For HfSe2 (CdI2 type), the strain along [11-20] under uniaxial stress is sought at which the band gap amounts to 1.863 eV, with a tolerance of 0.020 eV. Calculations with PBE0 in PySCF 2.15.1 serve to find it. The structures used here had previously been relaxed with r2SCAN+D3(BJ). The settings open to calculation are restricted to -2.4, -1.6, -0.8 and 0 %.

The starting point is 0 %, for which 1.994 eV is found. A value that is too high was obtained in the first run, which used the end point of the range of settings. The remaining settings all lie on one side of it, and -0.8 % is taken next. It gives 1.872 eV. This value lies within the tolerance of the target, so the search is concluded after two runs.